I searched for the pressure that gave La2NiSiS6 (P4/mmm) a mean nearest-neighbour distance of 2.342 Å within 0.005 Å, calculating each setting with PBEsol in the unnamed plane-wave code. I was limited to runs at 0, 5, 10 and 15 GPa, so no intermediate settings were tried.

At 0 GPa, the first result was 2.430 Å. Since pressure usually brings the atoms closer together and the current value was too high, the next run went to 10 GPa. That run gave 2.364 Å. A linear estimate from the previous two points gave about 13.3 GPa. I ran the nearest available setting, 15 GPa, which gave 2.339 Å. That matched the target of 2.342 Å within the tolerance, so I stopped.